# Selection by minimum direct gap within crystals that contain sulfur

The aim of this search is to find which of 12 crystals that contain sulfur has a minimum direct gap of 2.006 eV, within 0.050 eV. The minimum direct gap is calculated for one candidate at a time with LDA in VASP 6.6.1. Structural relaxation had been carried out in advance with r2SCAN+rVV10, and the resulting geometries were used as given.

The known values of mean atomic mass for the candidates are collected in the table below.

| candidate | structure | mean atomic mass (u) |
|---|---|---|
| PtSnSe2S2 | C2/m | 89 |
| ZnS | Cmcm | 49 |
| Mo4Te5S3 | Cm | 93 |
| Sn2SeS | Pmn2_1 | 87 |
| WMo3S8 | Pmm2 | 61 |
| Ge2SeS | Pmn2_1 | 64 |
| H2C9S2I2N2 | P-1 | 27 |
| WMoTeS3 | P2_1/m | 84 |
| Pb2SeS | P4/nmm | 131 |
| GeSnSeS | Pm | 76 |
| ScGe2SbS5 | P3m1 | 52 |
| Pb3SO6 | Cmcm | 75 |

For crystals that contain sulfur, a higher mean atomic mass has mostly been accompanied by a smaller minimum direct gap in earlier results. This relation is used to direct the search.

The first candidate is WMo3S8, whose minimum direct gap comes out as 1.501 eV. As the value is too low, the search moved to a lower mean atomic mass, taking ZnS (49 u). The outcome was 2.034 eV. This identifies the crystal sought, and no further candidates need to be examined.